## Setting the mean nearest-neighbour distance of MgZn2SnO4 (P-42m) by pressure

The task is to determine the pressure that brings the mean nearest-neighbour distance of MgZn2SnO4 (P-42m) to 2.034 Å within 0.003 Å. All runs use PBE in VASP. Runs are available only at the following settings: 0, 4, 8 and 12 GPa.

A first calculation at 12 GPa returns 1.992 Å. The current value is too low. Since pressure usually brings the atoms closer together, the next run uses 4 GPa. It gives 2.032 Å. The target of 2.034 Å is met within tolerance, and the search stops here.